The minimum direct gap across crystals of space group I2_12_12_1 and how to hit a target

The aim here is to find, among 14 crystals of space group I2_12_12_1, one with a minimum direct gap of 0.87 eV to within 0.10 eV. Each candidate is calculated in turn using HSE06 in VASP. The crystal structures had been relaxed beforehand with r2SCAN. Below we list the mean atomic mass, which is already available for all candidates.

| candidate | mean atomic mass (u) |
|---|---|
| ZnSiSbAs | 72.5 |
| AlGaAsP | 50.7 |
| LaZrNO2 | 55.2 |
| MgSiSbAs | 62.3 |
| CdSiAsP | 61.6 |
| LaTiNO2 | 46.6 |
| LaHfNO2 | 72.7 |
| MgSiAsP | 39.6 |
| ZnSiAsP | 49.8 |
| CaSiAsP | 43.5 |
| LaGeNO2 | 51.5 |
| AlGaBiAs | 95.2 |
| CdSiSbAs | 84.3 |
| AlGaSbAs | 73.3 |

Looking at earlier results for crystals of space group I2_12_12_1, a higher mean atomic mass usually comes with a smaller minimum direct gap. The search makes use of this. First up is MgSiAsP, which gives 1.91 eV. With the result above the target, we try LaZrNO2, whose mean atomic mass of 55.2 u is higher. Its result is 3.69 eV. Against the rule of thumb, the result for LaZrNO2 moved away from the target, so the mean atomic mass is clearly not all that counts. The search continues. With the result above the target, we try AlGaBiAs, whose mean atomic mass of 95.2 u is higher. Its result is 0.55 eV. Too low, so a lower mean atomic mass is called for. The next choice is CdSiSbAs, at 84.3 u, and it yields 0.81 eV. This crystal fits the target of 0.87 eV, which ends the search.